### Finding the strain along [110] under uniaxial stress that gives Cs2AgSbI6 (P4/mmm) a chosen volume per atom

This search looks for the strain along [110] under uniaxial stress that gives Cs2AgSbI6 (P4/mmm) a volume per atom of 45.58 Å³ ± 0.01 Å³. The runs are made with MACE-MPA-0 in MACE. Results can be obtained at -2.25, -1.5, -0.75 and 0 % only.

The search starts at 0 %. The result is 45.82 Å³. So far the value is too high. It is known that stretching a crystal usually gives it more volume. This points to -0.75 % as the next setting. The result is 45.75 Å³.

The linear estimate from the last two runs is about -2.57 %. The next run uses the nearest available setting, -2.25 %, and gives 45.58 Å³. This is within the tolerance of the target. The search ends with three runs in total.

The table lists each run described above, in order.

| strain (%) | volume per atom (Å³) |
|---|---|
| 0 | 45.82 |
| -0.75 | 45.75 |
| -2.25 | 45.58 |